This section reports on a search among 17 crystals that contain oxygen for one with an elastic constant C12 of 35.68 GPa, with a tolerance of 5.00 GPa. Each candidate is calculated in turn with AM05 in SIESTA.

The table below records the formation energy of the candidates, taken from earlier calculations.

```
candidate          structure  formation energy (eV/atom)
Ba2ScTaO6             P4/mmm                     -3.3561
SiCO4                  F-43m                     -1.6482
La2O3                  P-3m1                     -3.4495
Na3AgO2                 R-3m                     -0.8846
BaNbO3      cubic perovskite                     -2.9691
MgCdO2                  P3m1                     -1.7547
BaO                rock salt                     -2.6491
Sc2SeO2               I4/mmm                     -2.9998
Ba2TaAlO6              Fm-3m                     -3.1134
Rb3K3Ag2O2             P-4m2                     -0.5590
CsLiMoO4               F-43m                     -2.2851
Li2TaSbO6                R-3                     -2.1100
Rb3K3Cu2O2             P-4m2                     -0.3446
SrO                rock salt                     -2.8707
Ba2ZrSnO6             P4/mmm                     -2.8508
HfO2                P4_2/nmc                     -3.5645
Ba2ZrHfO6             P4/mmm                     -3.4651
```

Within crystals that contain oxygen, earlier results suggest that the elastic constant C12 is mostly lower where the formation energy is higher. The candidates are chosen with this in mind. The first candidate is SrO, whose elastic constant C12 comes out as 47.37 GPa. Since the value exceeds the target, the next candidate was chosen with a higher formation energy. This is BaO, at -2.6491 eV/atom, and the result was 44.27 GPa. The last two results, taken on a straight line, point to a formation energy of approximately -2.0351 eV/atom. This is best matched among the remaining crystals by Li2TaSbO6, with -2.1100 eV/atom. The result was 52.36 GPa. The outcome for Li2TaSbO6 departs from the rule of thumb, as it moved away from the target. This shows that formation energy alone does not decide the matter. The search goes on. As the value is too high, the search moved to a higher formation energy, taking MgCdO2 (-1.7547 eV/atom). The outcome was 82.76 GPa. The result for MgCdO2 moved away from the target, contrary to the rule of thumb, which indicates that formation energy is not the only factor. The search continues. Since the value exceeds the target, the next candidate was chosen with a higher formation energy. This is Rb3K3Ag2O2, at -0.5590 eV/atom, and the result was 7.87 GPa. Joining the last two results by a straight line gives a formation energy of about -1.0030 eV/atom for the target. Among those left, Na3AgO2 (-0.8846 eV/atom) is nearest, and its result was 34.55 GPa. The result matches the target of 35.68 GPa, so this is the crystal that was looked for.